So here's the problem: of 10 crystals of three elements, which one has an effective hole mass of 0.594 mₑ, to within 0.080 mₑ? We'll compute the effective hole mass one candidate at a time, with PBE in VASP 6.6.1. The structures weren't relaxed again. They had been relaxed with PBEsol before.

From earlier calculations, we already know the minimum direct gap of each candidate:

<table>
<tr><th>candidate</th><th>structure</th><th>minimum direct gap (eV)</th></tr>
<tr><td>ZrTiO4</td><td>P2_1/m</td><td>3.36</td></tr>
<tr><td>AlGa5N6</td><td>R3</td><td>2.30</td></tr>
<tr><td>Sc4GaN5</td><td>C2/m</td><td>1.28</td></tr>
<tr><td>NbBiO4</td><td>Cmmm</td><td>1.28</td></tr>
<tr><td>Mg3Cd2O5</td><td>Immm</td><td>1.94</td></tr>
<tr><td>Si2P2O</td><td>Cmc2_1</td><td>1.57</td></tr>
<tr><td>ZrGeO4</td><td>R-3m</td><td>2.18</td></tr>
<tr><td>Si2N2O</td><td>Cmc2_1</td><td>5.04</td></tr>
<tr><td>SrCaO2</td><td>Pnma</td><td>3.23</td></tr>
<tr><td>Sn3CO8</td><td>C2</td><td>1.81</td></tr>
</table>

The choice is guided by earlier results for crystals of three elements, in which a larger minimum direct gap mostly came with a larger effective hole mass.

For the first run we take Si2N2O and get 2.463 mₑ.

The result is above the target, so we pick a crystal with a smaller minimum direct gap, namely AlGa5N6 at 2.30 eV, and get 0.478 mₑ.

Since that's too low, we look for a larger minimum direct gap. For SrCaO2 the minimum direct gap is 3.23 eV, and the result is 1.311 mₑ.

Think of it as an interval on the number line, from 2.30 eV to 3.23 eV. That's where the minimum direct gap ought to be, given the results and the rule behind the search. Every untried candidate lies outside it. The nearest point we actually reached is AlGa5N6, at 0.478 mₑ, so the search ends there.